Matching a target band gap within crystals that contain hafnium

Calculations with r2SCAN+rVV10 in VASP are used, one candidate at a time, to find which of 11 crystals that contain hafnium reaches a band gap of 1.03 eV, allowing 0.09 eV. Atomic positions and cells were taken from a prior relaxation with PBE+D3(BJ). Already known for all of them, the mean atomic mass is shown in the following table.

```
candidate	mean atomic mass (u)
Hf3SnTe8 (P-3m1)	139.6
ZrHf2Se4S2 (Cm)	92.0
Hf4Te3S5 (Pm)	104.8
ZrHfCl8 (P2)	55.3
HfPd2Te4Se2 (P3m1)	117.7
Hf2BrN2Cl (R3m)	83.4
Hf2SeS3 (Cm)	88.7
HfReSeS3 (P3m1)	90.0
HfTiSe3S (Pm)	82.6
Hf3SnS8 (P-3m1)	75.9
ZrHfP2Cl2 (Pm)	67.1
```

For crystals that contain hafnium, earlier calculations indicate that where the mean atomic mass is higher, the band gap is mostly smaller. This trend steers the search.

The first candidate is Hf4Te3S5, with a calculated band gap of 0.00 eV. The value is too low, which points to a lower mean atomic mass. The next choice, Hf2SeS3 at 88.7 u, yields 0.97 eV. This result lies within the tolerance, and the crystal is the one sought.